A target density among crystals of space group Immm

Here are 9 crystals of space group Immm. We want one whose density comes to 4.6 g/cm³, within 0.1 g/cm³. Candidates are calculated one after another with r2SCAN in the unnamed plane-wave code.

Before any calculation, the mean atomic mass of every candidate is at hand:

| candidate | mean atomic mass (u) |
|---|---|
| ZrSiGe2O8 | 32.7 |
| Ti3SnO8 | 32.5 |
| Ba3LaAs2 | 116.8 |
| VCu2 | 59.3 |
| HfGe3O8 | 43.7 |
| Mg2NbO3 | 31.6 |
| SrCd2O3 | 60.1 |
| ZrTiSi2O8 | 26.9 |
| Zr2NbO6 | 41.3 |

In earlier results for crystals of space group Immm, those with a higher mean atomic mass mostly had a higher density. This rule shapes which candidate comes next. We start with HfGe3O8. The calculation gives 7.1 g/cm³. The result is too high. The next pick is ZrTiSi2O8, with a lower mean atomic mass of 26.9 u. It returns 4.6 g/cm³. That makes this crystal the answer. It took two runs to find it.